This entry searches 9 crystals of two elements for one with a Fermi velocity of 5.2 ×10⁵ m/s, allowing 0.1 ×10⁵ m/s. I calculate candidates in turn with optB88-vdW, using SIESTA. Structural relaxation was done beforehand with PBE+D3(BJ). Here is the mean atomic mass of each candidate, known beforehand.

| candidate | structure | mean atomic mass (u) |
|---|---|---|
| FeTe | P4/nmm | 91.7 |
| TaS2 | R3m | 81.7 |
| MoN | I4/mmm | 55.0 |
| MoN | zinc blende | 55.0 |
| TaS2 | R-3m | 81.7 |
| TiSe2 | CdI2 type | 68.6 |
| TaTe2 | R3m | 145.4 |
| TaS2 | CdI2 type | 81.7 |
| MoN | WC type | 55.0 |

For crystals of two elements, those whose mean atomic mass is higher have mostly had a Fermi velocity that is lower, according to earlier results. That guides which candidate comes next.

First candidate: MoN (WC type), with a Fermi velocity of 6.2 ×10⁵ m/s.

The result is above the target. I turn to a crystal with a higher mean atomic mass, TaS2 (R-3m) (81.7 u), which gives 5.2 ×10⁵ m/s.

The search ends with TaS2 (R-3m), which gives 5.2 ×10⁵ m/s, close enough to 5.2 ×10⁵ m/s, after two runs.